We look for the thickness of a film with (110) faces that gives HfSiO4 (I4_1/amd) a band gap of 4.00 eV, within 0.03 eV, using PBEsol calculations in the unnamed plane-wave code. The available runs cover 4.7, 7, 9.3 and 11.6 Å and nothing in between.

At 9.3 Å, the first calculation yields 4.48 eV. That is too high, and a single run does not show which way to go, so a second run follows at 7 Å. It gives 4.28 eV. The direction was right, but the step was too short. A run at 4.7 Å, further along, yields 4.02 eV. The value meets the target of 4.00 eV within the tolerance. The search is complete after three runs.